**Which biaxial strain in the (0001) plane gives SiGeO4 (P321) the band gap we want?**

The goal is to find the biaxial strain in the (0001) plane that brings the band gap of SiGeO4 (P321) to 3.757 eV, with a tolerance of 0.009 eV. Each run is a PBEsol calculation in Quantum ESPRESSO. Keep in mind that runs exist for -2, -1, 0, +1 and +2 % only.

At 0 %, the first calculation gives 3.821 eV. The value lies above the target, and one run alone does not show the direction. So we also calculate at +2 % and get 3.736 eV. We know the target lies between the results at 0 % and +2 %. So we calculate at +1 %, between these two, and obtain 3.780 eV. Between +1 % and +2 % there is no other setting to try, and the target of 3.757 eV falls between their results. Neither result is within the tolerance. We report +2 % as the closest, with 3.736 eV, and note that a straight line between the two results crosses 3.757 eV at about +1.5 %.

The table gives the complete set of runs described above, from first to last.

| strain (%) | band gap (eV) |
|---|---|
| 0 | 3.821 |
| 2 | 3.736 |
| 1 | 3.780 |